## A prescribed strain normal to the plane for TaRuPb2O6 (P4/mmm) and the biaxial strain in the (110) plane required to reach it

Calculations with PET-OMat-S, performed with UPET, are used to establish at which biaxial strain in the (110) plane the strain normal to the plane of TaRuPb2O6 (P4/mmm) comes to -1.060 % within 0.200 %. The settings open to calculation are restricted to -2, -1, +1 and +2 %.

The starting point is -1 %, for which 0.924 % is found. Because the current result is too high and a crystal that is stretched in a plane usually gets thinner across it, the search proceeds to +2 %. The value found there is -1.801 %.

A straight line through the last two runs reaches the target at about +1.2 %. The nearest available setting is +1 %, which gives -0.928 %. The tolerance is thereby met, and no further runs are needed.